The question is at which strain along [001] under uniaxial stress the density of GaInAu2O4 (C2/m) reaches 10.077 g/cm³, within 0.007 g/cm³. I answered it with PET-MAD-S 1.6 calculations in UPET. The choice is limited to -3, -2, -1 and 0 %, so any answer has to be one of those.

At 0 % the result is 9.982 g/cm³. At this point the result is too low. The physics helps here: stretching a crystal usually lowers its density. So −2 % is the sensible next step, and it returns 10.073 g/cm³. That meets the target within the tolerance, and the search ends here.